The aim here is to find the shear strain between [100] and [001] at which the mean nearest-neighbour distance of FeGe2 (I4/mcm) reaches 2.510 Å within 0.001 Å, using SevenNet-0 calculations in SevenNet 0.13.0. Runs are available at 0, +1.5, +3 and +4.5 % and at no other settings, which means the setting in question can only be one of these.

The first run, at +3 %, gives 2.517 Å. Since the value is too high and one run cannot indicate the direction, a second calculation is carried out at +1.5 %, with a result of 2.524 Å.

A straight line through the last two runs reaches the target at about +4.5 %, so the nearest available setting, +4.5 %, is taken next and gives 2.510 Å. The result is within the tolerance of the target, which concludes the search.